Search for a target effective electron mass among crystals that contain germanium

Which of 11 crystals that contain germanium comes to an effective electron mass of 0.33 mₑ, within 0.01 mₑ, was determined through successive vdW-DF-cx calculations in SIESTA, one candidate per run.

For each candidate, the minimum direct gap had already been calculated. These values are as follows.

```
candidate	structure	minimum direct gap (eV)
MgCdGeSnO6	R3	1.273
MgGeO2	P4mm	2.025
GePbO2	Cm	1.335
GePbO2	P4mm	1.552
Sc2GeSnO7	Cm	3.146
GeSnS2	Cmc2_1	0.700
MgGeN2	Pna2_1	2.554
GeSnO4	Pmn2_1	0.336
ZnGeO2	Cmc2_1	2.034
MgGa2GeN4	I-4	1.840
GeBi4Te7	P-3m1	0.431
```

Earlier results for crystals that contain germanium show that those with a larger minimum direct gap mostly have a larger effective electron mass, and this trend guided the choice.

The initial candidate, MgGeO2, has a calculated effective electron mass of 0.82 mₑ.

The result lies above the target, and the search moves to a smaller minimum direct gap. For GeSnO4 (0.336 eV) the calculation yields 0.15 mₑ.

Drawing a straight line through the last two points suggests a minimum direct gap of roughly 0.790 eV, and GeSnS2, at 0.700 eV, is the closest candidate left. Its value is 0.33 mₑ.

Its result meets the target of 0.33 mₑ within the tolerance, which identifies it as the crystal sought.